Which pressure gives NbSiC2 (P6_3mc) a density of 5.39 g/cm³, within 0.02 g/cm³? Runs with PBEsol in VASP settle it. Runs can be done only at 0, 5, 10 and 20 GPa.

At 0 GPa, the first result is 4.94 g/cm³. The current result is too low. Because pressure raises the density, the step goes to 5 GPa. It gives 5.06 g/cm³. A straight line through the last two runs reaches the target near 18.8 GPa. The nearest available setting is 20 GPa, which gives 5.38 g/cm³. The result is close enough to 5.39 g/cm³, and the search ends here.